For TiW2 (Cmmm), the biaxial strain in the (001) plane was sought at which the volume per atom equalled 16.083 Å³ to within 0.020 Å³. All runs used revPBE in the unnamed code. The calculations could be set up at -1.5, -0.75, 0, +0.75 and +1.5 % and at no other settings.

The search started at 0 %, which gave 16.294 Å³. Because stretching a crystal usually gives it more volume, and because the value so far was too high, the search continued with -0.75 %. This run gave 16.183 Å³.

The last two runs, joined by a straight line, indicated about -1.43 %. At -1.5 %, the closest available, the result was 16.070 Å³. This was within the tolerance, and the search ended after three runs.